# Tuning the lattice parameter a of K2PtC2 (P-3m1) by share of C replaced by B

At which share of C replaced by B does the lattice parameter a of K2PtC2 (P-3m1) come to 5.0960 Å, to within 0.0040 Å? This question is addressed through PBEsol calculations carried out in GPAW. Calculations can be carried out only at the following settings: 0, 8.33, 16.67 and 25 %.

The initial run was made at 0 % and produced 5.0811 Å.

The starting setting was the most extreme one available. Its value fell short of the target. Settings on the far side do not exist, so the search moved the other way. With 16.67 %, the value is 5.1380 Å.

The target is bracketed by the runs at 0 % and 16.67 %. An intermediate setting, 8.33 %, gives 5.0961 Å.

The result is within the tolerance, so no further runs are required.

Between the runs, an interpolation places the exact value of 5.0960 Å at about 8.27 %.